Goal: a work function of 4.15 eV ± 0.05 eV among 13 films with (110) faces. Candidates are calculated one by one (PBEsol, the unnamed code).

Each candidate's mean nearest-neighbour distance, taken from earlier calculations, is listed below.

```
candidate         crystal structure                     film  mean nearest-neighbour distance (Å)
PtIrSiGe(110)                Pmc2_1                    9.3 Å                                2.413
InAu3Sb2(110)                I4/mmm                    5.6 Å                                2.735
Au7Pd2(110)                       –  13 Å, Pd at the surface                                2.743
Ta10CoPtMo8(110)                  –   9 Å, Pt at the surface                                2.664
Al4GaCo5(110)                P4/mmm                    6.0 Å                                2.412
W3SO5(110)                        –   10 Å, S at the surface                                2.002
RaHf2(110)                        –  11 Å, Hf at the surface                                2.951
ZnCdO2(110)                  P4/mmm                    4.5 Å                                2.134
YCu(110)                  CsCl type                    7.3 Å                                2.877
Ti2TaBi(110)                      –  12 Å, Bi at the surface                                2.777
MgNi2Sn(110)                Heusler                    8.6 Å                                2.566
Ti3CuAu2(110)                     –   7 Å, Cu at the surface                                2.602
MnFe2Co(110)                   P4mm                    7.9 Å                                2.370
```

For films with (110) faces, earlier results link a larger mean nearest-neighbour distance mostly to a smaller work function. The next candidate is picked accordingly.

For Al4GaCo5(110), tried first, the work function comes out at 4.93 eV. To come down, the search turns to a larger mean nearest-neighbour distance: YCu(110) (mean nearest-neighbour distance 2.877 Å) yields 3.26 eV. Linear estimate from the last two results: mean nearest-neighbour distance about 2.629 Å. Closest remaining: Ti3CuAu2(110) at 2.602 Å, result 3.88 eV. A linear estimate places the target near a mean nearest-neighbour distance of 2.482 Å. Of the remaining candidates, PtIrSiGe(110) (2.413 Å) is closest and yields 4.71 eV. The last two results, joined by a straight line, point to a mean nearest-neighbour distance near 2.541 Å. MgNi2Sn(110), at 2.566 Å, comes nearest and gives 4.15 eV. This crystal is therefore the answer, found after five runs.